# Search over strain along [0001] under uniaxial stress for a chosen volume per atom of AlGaInP3 (P3m1)

I looked for the strain along [0001] under uniaxial stress that gives AlGaInP3 (P3m1) a volume per atom of 22.080 Å³, allowing 0.010 Å³ either way. The calculations use PBEsol in Quantum ESPRESSO 7.5. The available runs cover 0, +0.8, +1.6 and +2.4 % and nothing in between.

At 0 % the result is 21.888 Å³.

With the value too low, I used what is known from physics: stretching a crystal usually gives it more volume. That pointed me to +1.6 %, and the run gave 22.082 Å³.

This lies close enough to the target of 22.080 Å³, and I stopped after two runs.

By interpolation between runs, the value would be exactly 22.080 Å³ at about +1.584 %.